# Tuning the Fermi velocity of ZrNbNi2 (Pm) through the strain along [010] under uniaxial stress

We want to know the strain along [010] under uniaxial stress for which the Fermi velocity of ZrNbNi2 (Pm) comes to 2.224 ×10⁵ m/s within 0.020 ×10⁵ m/s. Calculations with r2SCAN, carried out in GPAW, will tell us. You are limited to the settings -3.6, -2.4, -1.2 and 0 %, and no runs can be made at values in between.

A first run at 0 % gives a value of 2.008 ×10⁵ m/s. Run one took an extreme setting and fell short. Settings on one side are all that is left. Trying -1.2 % gives 2.095 ×10⁵ m/s. The result improved but did not reach the target, so we continue to -2.4 %, where the calculation gives 2.216 ×10⁵ m/s. That is close enough to the target of 2.224 ×10⁵ m/s, and the search stops after three runs.